## Phonon-limited hole mobility at 300 K of Ge (diamond) as a function of pressure

At which pressure does the phonon-limited hole mobility at 300 K of Ge (diamond) come to 1944 cm²/(V s), within 6 cm²/(V s)? I used PBEsol calculations in Quantum ESPRESSO to find out. Mobilities combine HSE06 bands (VASP) with GGA electron–phonon couplings (Quantum ESPRESSO). I can only run the calculation at the following settings: 0, 0.5, 1 and 2 GPa.

At 0 GPa, the first run gives 1828 cm²/(V s).
At the extreme setting used first, the result was too low. I therefore turned to the remaining side and ran 0.5 GPa, which gives 1863 cm²/(V s).
A straight line through the last two runs reaches the target at about 1.66 GPa. The nearest setting available is 2 GPa, which gives 1940 cm²/(V s).
I accepted this value, since it lies within the tolerance, and made no further runs.